Which shear strain between [1-100] and [11-20] gives SnS2 (CdI2 type) the wanted minimum direct gap

Goal: find the shear strain between [1-100] and [11-20] at which the minimum direct gap of SnS2 (CdI2 type) reaches 3.03 eV, within 0.01 eV. Calculations with GLLB-SC in GPAW 26.7.0 are used to answer this. The geometries used here come from an earlier relaxation with HSE06+D3. Runs can be done at 0, +1.2, +2.4 and +3.6 % only.

The search starts at 0 %, which gives 3.18 eV. With the starting run at the edge of the range and its value too high, all remaining candidates lie on one side. Result for +1.2 %: 3.14 eV. Fitting a straight line to the last pair of runs points to about +4.5 %. At +3.6 %, the nearest setting on offer, the result is 3.03 eV. That is within tolerance, so the search stops here.